# Finding the pressure that gives Ni2Cu3AgSn2 (Amm2) a chosen mean nearest-neighbour distance

Using MACE-MPA-0 in MACE 0.3.16, we search for the pressure at which the mean nearest-neighbour distance of Ni2Cu3AgSn2 (Amm2) comes to 2.57 Å, allowing a deviation of 0.01 Å. The calculations cover only the settings 0, 4, 8, 12 and 16 GPa.

A first calculation at 0 GPa returns 2.63 Å.

So far the value is too high. Given that pressure usually brings the atoms closer together, the search turns to 4 GPa, where the calculation yields 2.61 Å.

The last two runs, joined by a straight line, point to roughly 12.0 GPa. We choose 12 GPa, the nearest available setting, and find 2.57 Å.

The value falls within the tolerance, which concludes the search.

The following table lists every run described above, in the order in which it was made.

| pressure (GPa) | mean nearest-neighbour distance (Å) |
|---|---|
| 0 | 2.63 |
| 4 | 2.61 |
| 12 | 2.57 |